## Finding the biaxial strain in the (0001) plane at which BN (wurtzite) reaches a wanted volume per atom

Using Quantum ESPRESSO with PBE, we search for the biaxial strain in the (0001) plane at which the volume per atom of BN (wurtzite) equals 5.886 Å³, allowing 0.010 Å³. Runs can be performed at -0.75, 0, +0.75 and +1.5 %, but not at any intermediate setting.

Starting at 0 %, we obtain 5.966 Å³. Given that stretching a crystal usually gives it more volume, we step from a result that is too high to -0.75 %. There we find 5.883 Å³. This lies within the tolerance, which completes the search.